# Matching a desired longitudinal speed of sound across crystals that contain vanadium

We seek, among 11 crystals that contain vanadium, a crystal whose longitudinal speed of sound equals 7.648 km/s to within 0.100 km/s, calculating the longitudinal speed of sound of each candidate in turn with UPET 0.3.1 using PET-OMat-S. Each candidate's mean atomic mass, known from the outset, is collected in the table that follows.

```
candidate     structure  mean atomic mass (u)
VNiSi             P-62m                    46
HfVNi4             Pmmn                    77
HfVSi      half-Heusler                    86
Hf3VSi8            C222                    68
Hf3VO8             C2/m                    60
V2MoSnO8           Immm                    37
HfTiVN3            Imm2                    53
TiVCrN3            P3m1                    32
Sr2VSbO6             Pm                    44
VCo4Si           Pmc2_1                    52
V2Ir9W              R3m                   168
```

Earlier results for crystals that contain vanadium show that those with a higher mean atomic mass mostly have a lower longitudinal speed of sound, and this trend guided the choice of candidates.

Beginning with Sr2VSbO6, one obtains a longitudinal speed of sound of 4.992 km/s.

Since the target is undershot, the next candidate is TiVCrN3, whose mean atomic mass is lower at 32 u, and it returns 8.458 km/s.

On a linear estimate from the two latest results, the target corresponds to a mean atomic mass of roughly 35 u, so V2MoSnO8 (37 u), the closest of those left, is calculated next and yields 7.896 km/s.

Taken together, the results obtained so far and the rule that guided the search place the desired crystal at a mean atomic mass between 37 u and 44 u, yet none of the untried candidates falls within that window. The closest value came from V2MoSnO8, at 7.896 km/s.